The task is to find the pressure that gives Ga2InAs3 (Imm2) a lattice parameter c of 5.863 Å, to within 0.003 Å. The runs use PET-OMat-S in UPET 0.3.1. Calculations are available only at the following settings: 0, 0.5, 1, 1.5 and 2 GPa.

The search begins at 0 GPa, with a result of 5.912 Å. The value so far is too high. Since pressure usually shortens the lattice parameters, the next run moves to 0.5 GPa, which gives 5.895 Å. A straight line through the last two runs reaches the target at about 1.44 GPa. The nearest available setting is 1.5 GPa, which gives 5.863 Å. This lies within the tolerance of the target, so the search ends after three runs.